For LiAg3O2 (Ibam), the density is to be brought to 7.364 g/cm³, within 0.010 g/cm³, by choosing the biaxial strain in the (001) plane. Calculations with PET-OMAD-S in UPET at different settings settle the question. Here the available settings are 0, +0.75, +1.5 and +2.25 %, and results exist for no others.

The first run, at +2.25 %, gives 7.144 g/cm³. We know that stretching a crystal usually lowers its density. With the value so far too low, this tells us to continue with +0.75 %, and that run yields 7.292 g/cm³. The linear estimate from the last two runs is about +0.02 %, so the next run is at the nearest available setting, 0 %. It gives 7.364 g/cm³. That is close enough to the target, and the search is complete after three runs.